At which biaxial strain in the (100) plane does the strain normal to the plane of SnS (Pnma) come to 1.457 %, to within 0.200 %? This question is addressed through PBEsol calculations carried out in VASP. Calculations can be carried out only at the following settings: -3, -1.5, +1.5 and +3 %.

The initial run was made at −1.5 % and produced 0.937 %.

The value obtained so far is too low. Since a crystal that is stretched in a plane usually gets thinner across it, the next run was made at −3 %, which gives 2.127 %. Although the target of 1.457 % lies between the results of the neighbouring settings −3 % and −1.5 %, neither result is within the tolerance, and the search concludes here. The closest is −1.5 %, with 0.937 %. A linear estimate between the two results puts the target near −2.2 %.